Which biaxial strain in the (100) plane gives Mg3HgO4 (Cmmm) a mean nearest-neighbour distance of 2.170 Å? A result within 0.002 Å counts as a hit. Runs are made with PBE in CP2K 2026.2. Settings in between cannot be run. The allowed settings are -2.25, -1.5, -0.75 and 0 %.

At −2.25 %, the first run gives 2.145 Å. The last result was too low. The next step follows from the fact that stretching a crystal usually moves its atoms apart. We therefore try −0.75 %. The run gives 2.169 Å. The tolerance is met. The search took two runs in total.